The task is to find the pressure that brings the density of FeC5O5 (C2/c) to 2.15 g/cm³ within 0.02 g/cm³. I use rVV10 in the unnamed code for each run. The settings available to me are 0, 1.5, 3 and 4.5 GPa, and nothing in between.

My first calculation is at 0 GPa, and the result is 1.95 g/cm³. With the value too low, I use the fact that pressure raises the density and pick 1.5 GPa next. This gives 2.15 g/cm³. This satisfies the tolerance, so no further run is needed.